At which biaxial strain in the (0001) plane does the maximum zone-centre phonon frequency without LO shift of W2TeSe3 (P3m1) reach 297.2 cm⁻¹, within 1.0 cm⁻¹? This is answered here by calculations with r2SCAN+rVV10 in VASP. Calculations are available only at the following settings: -3, -1.5, 0, +1.5 and +3 %.

Run one is made at 0 %. It gives 302.0 cm⁻¹. That lies too high. To learn which way the value moves, a second run is made at +3 %. It gives 290.7 cm⁻¹. A straight line through the last two runs reaches the target at about +1.3 %. The nearest available setting is +1.5 %, which gives 296.6 cm⁻¹. Since this lies within the tolerance, the search is finished.

For reference, the runs described in this section are listed below in the order they were performed.

```
strain (%)	max. phonon at Γ, no LO shift (cm⁻¹)
0	302.0
3	290.7
1.5	296.6
```